The question addressed by these PBEsol calculations in GPAW is at which thickness of a film with (010) faces the minimum direct gap of Cd4TeSeS2 (Cm) equals 1.74 eV, within a tolerance of 0.05 eV. The calculations start from structures that had previously been relaxed with r2SCAN. Runs can be performed at 4.3, 6.4, 8.6 and 10.7 Å, and at no settings in between.

The search begins at 10.7 Å, with a result of 1.36 eV. The opening run sat at one end of the available settings, and the value it produced was too low. The remaining candidates all lie on one side, so 6.4 Å comes next. Its result is 1.76 eV. The value is close enough to the target, and the search ends after two runs.